## Log: density of NbTe2 (C2/m) as a function of pressure

I am searching for the pressure that brings the density of NbTe2 (C2/m) to 7.92 g/cm³, within 0.04 g/cm³. Each run is a PBE+D3(BJ) calculation in the unnamed plane-wave code. For this, I am restricted to runs at 0, 1.5, 3 and 6 GPa.

Run 1 at 0 GPa: 7.70 g/cm³.

So far the result is too low. I know that pressure raises the density, so the next setting to try was 1.5 GPa. It gave 7.91 g/cm³.

Good enough: the result is within tolerance, and I made two runs in total.